Selection among films that contain arsenic by ionisation energy

The search covers 12 films that contain arsenic. Its aim is an ionisation energy of 6.092 eV, within 0.040 eV. Each step is one calculation with HSE06@PBE in GPAW. The crystal structures had been relaxed beforehand with PBE.

The table below lists one value per candidate. That value is the band gap, taken from earlier calculations.

\begin{tabular}{lrrr}
\hline
candidate & crystal structure & film & band gap (eV) \\
\hline
In5AsP4(100) & Imm2 & 4.2 Å & 2.4 \\
LiBeAs(100) & P4/nmm & 5.6 Å & 1.1 \\
Ga2AsP(11-20) & P3m1 & 4.0 Å & 2.6 \\
Al2GaAsN2(100) & P2\_1 & 15.5 Å & 2.5 \\
Ga5In10As11N4(11-20) & – & 11 Å, N at the surface & 0.4 \\
AlGa2As3(11-20) & P3m1 & 4.1 Å & 2.4 \\
Al2Ga3As3P2(100) & Imm2 & 4.0 Å & 2.6 \\
Al4GaAs5(100) & Imm2 & 6.1 Å & 0.9 \\
Ga3SbAsP(100) & Imm2 & 8.2 Å & 1.3 \\
MgSnAs2(110) & I-42d & 8.7 Å & 1.4 \\
AlGa3AsP3(010) & Cm & 9.8 Å & 1.7 \\
Al3SbAs2(110) & – & 12 Å, Sb at the surface & 1.1 \\
\hline
\end{tabular}

Earlier results for films that contain arsenic show a trend. Those with a larger band gap mostly have a higher ionisation energy. This guides the choice of candidate.

1. Candidate one is Ga5In10As11N4(11-20). The calculated value is 5.152 eV.
2. The target is higher. Hence AlGa3AsP3(010) is tried, whose band gap is larger at 1.7 eV. Its value is 5.752 eV.
3. A result that is too low calls for a larger band gap. The candidate In5AsP4(100) has 2.4 eV. It yields 5.745 eV.
4. The result for In5AsP4(100) moved away from the target. This runs against the rule of thumb. So the band gap is not all that counts. The search goes on. A result that is too low calls for a larger band gap. The candidate Ga2AsP(11-20) has 2.6 eV. It yields 6.077 eV.

This crystal meets the target of 6.092 eV. The search ends here.